**Search over biaxial strain in the (001) plane for a chosen minimum direct gap of NaCl (rock salt)**

Using G0W0@PBE in VASP 6.6.1, I searched for the biaxial strain in the (001) plane at which NaCl (rock salt) has a minimum direct gap of 7.990 eV, to within 0.009 eV. Before these calculations I relaxed the structures with PBEsol. The available runs cover -1.5, -0.75, 0, +0.75 and +1.5 % and nothing in between.

The first run, at 0 %, gives 8.087 eV. The result lies above the target. I do not yet know which way to go, so I try -1.5 %, which gives 8.164 eV. A straight line through the last two runs reaches the target at about +1.89 %. The nearest setting available is +1.5 %, which gives 7.985 eV. This result meets the target within the tolerance, and three runs were enough.